At which share of Te replaced by Se does BiSb3Te6 (single layer) have a formation energy of -0.27 eV/atom, within 0.01 eV/atom? To find out, we run PBEsol calculations in VASP 6.6.1 at several settings. Here the available settings are 0, 33.3, 50, 83.3 and 100 %, and results exist for no others.

At 50 %, the first run gives a value of -0.18 eV/atom. That lies above the target. To learn which way to move, we add a run at 100 %, which gives -0.27 eV/atom. This is within the tolerance, so the search ends here after two runs.